This section describes a search: at which biaxial strain in the (001) plane does the band gap of AlGaIn2N4 (Pc) come to 0.79 eV, within 0.01 eV? The calculations were done with LDA, using GPAW 26.7.0. The crystal structures had been relaxed with PBEsol before these calculations. For this question the available settings are -1.6, -0.8, 0, +0.8 and +1.6 %. Intermediate values cannot be run.

The search begins at -1.6 %, with a result of 1.03 eV.
Because the first run already sat at the end of the range and came out too high, every remaining setting lies on one side of it. We therefore continued with -0.8 % and obtained 1.01 eV.
We moved in the right direction, but not far enough. The next run is at 0 %, further on, and gives 0.96 eV.
We need to go further in the same direction, and +1.6 % gives 0.80 eV.
This is within the tolerance, so the search ends here.